Goal: find the pressure at which AlBN2 (P-6m2) has a band gap of 2.073 eV, give or take 0.020 eV. Method: PBE+D3 in Quantum ESPRESSO 7.5. The runs are limited to the following settings: 0, 1.5, 3 and 4.5 GPa.

The first calculation, at 4.5 GPa, gives 1.979 eV. The value from the first run is too low, and that run used the end setting of the range. So the only settings worth trying are on the opposite side. With 1.5 GPa the result is 2.216 eV. Drawing a straight line through the last two results puts the target near 3.3 GPa. I ran the nearest setting, 3 GPa, and got 2.087 eV. That is within the tolerance, so the search stops here.